## Which of the films with (100) faces has the ionisation energy we want?

I look among 10 films with (100) faces for one with an ionisation energy of 2.42 eV, within 0.10 eV. Each candidate is calculated separately with PBEsol in CP2K 2026.2. I took crystal structures that had already been relaxed with HSE06.

For each candidate, the band gap is known from earlier work, and I collect the values in the following table.

| candidate | crystal structure | film | band gap (eV) |
|---|---|---|---|
| ZnCd4Te4Se(100) | I-4m2 | 4.5 Å | 1.87 |
| SrAlGaSe4(100) | P4/nbm | 3.8 Å | 2.30 |
| TaZn2N3(100) | Cmc2_1 | 14.6 Å | 2.24 |
| Sr3SiO(100) | Pnma | 3.5 Å | 0.15 |
| HfO2(100) | P2_1/c | 10.0 Å | 3.74 |
| TeO2(100) | P2_12_12_1 | 4.3 Å | 3.42 |
| Zn2GeSnAs4(100) | I-4 | 14.4 Å | 0.47 |
| Cd4HgTe4Se(100) | Imm2 | 6.8 Å | 1.37 |
| CdHg2Se2S(100) | Cmc2_1 | 19.2 Å | 0.43 |
| Ba2Cu2O3(100) | C2/m | 12.9 Å | 1.67 |

For films with (100) faces, a larger band gap has mostly gone with a higher ionisation energy in earlier results, and this guides my choice.

1. The first candidate is HfO2(100), and its ionisation energy comes out as 7.49 eV.
2. Since the value is too high, I move to Sr3SiO(100), whose band gap is smaller at 0.15 eV. The result is 2.48 eV.

With this result I have found the crystal I was looking for.